Search for the pressure at which SnS2 (CdI2 type) reaches a set lattice parameter a

Aim: the pressure that brings the lattice parameter a of SnS2 (CdI2 type) to 3.656 Å, within 0.001 Å. Method: PBE+D3(BJ) in ABINIT 10.8.3. The set of settings I can compute is fixed to 0, 0.5, 1 and 1.5 GPa, and no other setting can be checked.

I begin with a run at 0 GPa and obtain 3.671 Å. So far the value is too high. It is known that pressure usually shortens the lattice parameters. I therefore choose 0.5 GPa as the next setting and obtain 3.664 Å. The linear estimate from the last two runs is about 1.07 GPa. The closest setting is 1 GPa. It gives 3.658 Å. The value moved toward the target without reaching it, so I continue to 1.5 GPa. It gives 3.652 Å. I stop here with no setting inside the tolerance. The results for the adjacent settings 1 GPa and 1.5 GPa lie on either side of 3.656 Å. Of these, 1 GPa comes closer, at 3.658 Å. Interpolating linearly between them, I would expect the target at about 1.17 GPa.